Effective hole mass across crystals that contain oxygen: locating a wanted value

We look for a crystal among 12 crystals that contain oxygen with an effective hole mass of 1.340 mₑ, to within 0.070 mₑ. Each candidate is calculated separately, using r2SCAN in the unnamed plane-wave code. The crystal structures were relaxed beforehand with PBE, a different method from the one used for these values.

Earlier calculations give the band gap of each candidate, listed in the table below.

| candidate | structure | band gap (eV) |
|---|---|---|
| TaFeO4 | I-4m2 | 2.03 |
| MgZn3O4 | Cm | 1.68 |
| ScInCdO4 | R3m | 1.63 |
| Sc2Zn2CdO6 | R3m | 1.61 |
| ScAgSO | I-4m2 | 0.62 |
| AuAsO2 | R-3m | 0.42 |
| Lu2TaPO8 | Cm | 3.34 |
| Ba2ZrSnO6 | P4/mmm | 2.67 |
| InGaZnO4 | R3m | 1.58 |
| BaMgSeO | Pm | 2.42 |
| Li2ZnSeO | P4/mmm | 0.71 |
| MgZn2Cd3O6 | P3m1 | 0.64 |

Earlier results for crystals that contain oxygen show that those with a larger band gap mostly have a larger effective hole mass. This guides which candidate to try next.

For the first candidate, ScInCdO4, the calculation gives 2.298 mₑ. Since the value is too high, we pick AuAsO2, whose band gap is smaller at 0.42 eV. The calculation gives 1.368 mₑ. Its result is within the tolerance, so the search stops here with this crystal as the answer.